Control of the volume per atom of Cu3Ag3Sn2 (Pmm2) by the biaxial strain in the (100) plane

Calculations with r2SCAN in the unnamed plane-wave code are used to find the biaxial strain in the (100) plane that brings the volume per atom of Cu3Ag3Sn2 (Pmm2) to 16.73 Å³, within 0.02 Å³. Calculations are available only at the following settings: -1.5, -0.75, 0, +0.75 and +1.5 %.

The search begins at 0 %, with a result of 16.55 Å³. It is known that stretching a crystal usually gives it more volume. As the value is too low, the search moves to +1.5 % and obtains 16.73 Å³. This is within the tolerance, which ends the search after two runs.